### Volume per atom of ZnTe (zinc blende) as a function of share of Te replaced by S, and where it meets the target

We want to know at which share of Te replaced by S the volume per atom of ZnTe (zinc blende) comes to 23.3 Å³, give or take 0.4 Å³. The calculations were done with PET-OMAD-S in UPET. I should say that runs are possible at 0, 25, 50, 75 and 100 % and at nothing in between.

I started at 25 %, which gave 25.6 Å³. This is above the target, but a single run doesn't show which way to move. A second run at 50 % gave 23.4 Å³. This result is close enough to 23.3 Å³, so no further runs are needed. The search took two runs in total.